Which biaxial strain in the (010) plane gives TiTaSi2 (P-6m2) the wanted density of states near the Fermi level

Runs with PBE in GPAW 26.7.0 determine at which biaxial strain in the (010) plane the density of states near the Fermi level of TiTaSi2 (P-6m2) equals 0.47 states/eV per atom, within 0.01 states/eV per atom. All calculations use structures relaxed beforehand with PBEsol. The available runs cover -3.6, -2.4, -1.2 and 0 % and no other settings.

A first run at -2.4 % returns 0.52 states/eV per atom. To find the direction after a result above the target, we run at 0 % and obtain 0.41 states/eV per atom. A linear estimate from the last two runs puts the target near -1.3 %. We run at -1.2 %, the closest available setting, and obtain 0.48 states/eV per atom. With the result inside the tolerance around the target of 0.47 states/eV per atom, the search finishes after three runs.